Using PBEsol in VASP, we looked for the pressure at which the change in volume per atom of AlGa3O6 (Cm) comes to -4.6 %, allowing a deviation of 0.2 %. Calculations are available only at 3, 6, 9 and 12 GPa, so the answer is limited to these settings.

A first calculation at 3 GPa yields -1.7 %. With the first run at an extreme setting giving too high a value, there was only one way to go, and 9 GPa was run next, giving -4.7 %. That is close enough to the target, -4.6 %, and the search stops here after two runs.